The goal is to find, among 14 crystals of space group P321, a crystal with a minimum direct gap of 5.09 eV. A deviation of 0.10 eV is accepted. The minimum direct gap of each candidate is computed separately with PBEsol in VASP.

For every candidate, the mean atomic mass is known in advance. It is listed below.

| candidate | mean atomic mass (u) |
|---|---|
| ZrSiO4 | 30.55 |
| Li2SnF6 | 27.40 |
| Li2PbF6 | 37.23 |
| Si3GeO8 | 23.74 |
| Sr3TaAl3Si2O14 | 35.00 |
| Rb3Sb2Cl9 | 58.50 |
| K3Sb2Cl9 | 48.56 |
| Ba3NbGa3Si2O14 | 43.23 |
| Mg4Ta2O9 | 40.21 |
| Sr3TaIn3Si2O14 | 46.45 |
| Cs3Sb2Cl9 | 68.66 |
| Sr3TaGa3Si2O14 | 40.57 |
| CaCO3 | 20.02 |
| InF3 | 42.95 |

For crystals of space group P321, earlier results link the mean atomic mass and the minimum direct gap. Where the mean atomic mass is higher, the minimum direct gap is mostly smaller. This guides the selection.

First, InF3 is calculated. The result is 3.89 eV. The target is higher than this result. A candidate with a lower mean atomic mass is therefore chosen. ZrSiO4, at 30.55 u, gives 4.72 eV. From a linear estimate through the last two points, the target lies at a mean atomic mass of about 25.02 u. Si3GeO8, at 23.74 u, comes closest and returns 4.76 eV. The result falls short of the target. So we choose CaCO3, whose mean atomic mass is lower at 20.02 u. Its result is 5.20 eV. The search ends here without a match. The results so far and the search rule place the wanted crystal at a mean atomic mass between 20.02 u and 23.74 u. None of the untried candidates has a mean atomic mass in that range. The closest result was that of CaCO3, at 5.20 eV.